The question is at which strain along [010] under uniaxial stress the volume per atom of HfTi2WO8 (Imm2) equals 11.167 Å³, to within 0.008 Å³. It is answered by r2SCAN calculations carried out in VASP. Runs are available only at the following settings: -2.4, -1.6, -0.8 and 0 %.

Run 1, at 0 %: 11.223 Å³.

Because stretching a crystal usually gives it more volume, and the value obtained so far is too high, the search moves to −0.8 %. This run gives 11.169 Å³.

The result agrees with the target of 11.167 Å³ within the tolerance. The search is complete after two runs.